## A search over the biaxial strain in its plane for a target maximum zone-centre phonon frequency without LO shift of Hf2Se3S (single layer)

The aim is to find the biaxial strain in its plane at which the maximum zone-centre phonon frequency without LO shift of Hf2Se3S (single layer) equals 280.6 cm⁻¹ to within 0.9 cm⁻¹. I use PBE calculations carried out with the unnamed code. For this question I was limited to 0, +1.5, +3 and +6 %.

I begin at 0 %, where I find 285.9 cm⁻¹. My first result, obtained at one limit of the settings, exceeded the target. With only one direction left to explore, I ran +3 % next and obtained 276.2 cm⁻¹.

A linear estimate from the last two points gives about +1.6 %. I therefore run at +1.5 %, the nearest available setting, and get 280.5 cm⁻¹. This is close enough to 280.6 cm⁻¹ to meet the tolerance, and I stopped there.